The aim is to find, among 11 films that contain fluorine, a crystal whose electron affinity comes to 2.5 eV within 0.1 eV. The electron affinity of one candidate at a time is calculated with PBE in SIESTA. Values of the band gap for all candidates, taken from earlier calculations, appear in the following table.

| candidate | crystal structure | film | band gap (eV) |
|---|---|---|---|
| K2NaF3(110) | – | 11 Å, Na at the surface | 4.7 |
| Al4N3F3(100) | C2 | 8.2 Å | 2.4 |
| Na3Ag2F5(010) | Immm | 7.3 Å | 1.6 |
| CaF2(111) | fluorite | 15.6 Å | 7.0 |
| Cs2TlFeF6(110) | Fm-3m | 9.9 Å | 0.6 |
| Li3Al3H2F10(110) | – | 9 Å, H at the surface | 5.6 |
| K2AgF3(110) | – | 11 Å, Ag at the surface | 2.1 |
| Cs2SiF6(110) | Fm-3m | 12.5 Å | 6.9 |
| YF3(10-10) | P-3m1 | 10.2 Å | 7.0 |
| Li3Al3Cl2F10(110) | – | 9 Å, Cl at the surface | 5.2 |
| Li3Al3Br2F10(110) | – | 9 Å, Br at the surface | 4.5 |

Earlier results for films that contain fluorine show that those with a larger band gap mostly have a smaller electron affinity, and this guided the choice of candidates.

The first candidate is YF3(10-10), which gives 1.7 eV. That result is too low, so the next candidate is a crystal with a smaller band gap: Li3Al3H2F10(110), whose band gap is 5.6 eV. It gives 2.1 eV. The last two results, joined by a straight line, point to a band gap of about 4.2 eV. Since Li3Al3Br2F10(110) comes nearest among those left, with 4.5 eV, it is calculated next and gives 2.6 eV. This crystal is the one that was looked for, and the search stopped here.